Aim: find the biaxial strain in the (001) plane at which the band gap of Ba3ZrTi2O9 (Pmm2) reaches 2.52 eV, within 0.01 eV. Calculations with r2SCAN in VASP answer this. Only the settings 0, +1.2, +2.4 and +3.6 % can be computed.

Run 1 is at 0 %. It gives 2.57 eV.

Run 1 was at an end of the available range. The value was too high. The search continues on the one remaining side. Setting +1.2 % gives 2.52 eV. This is within the tolerance. The search ends.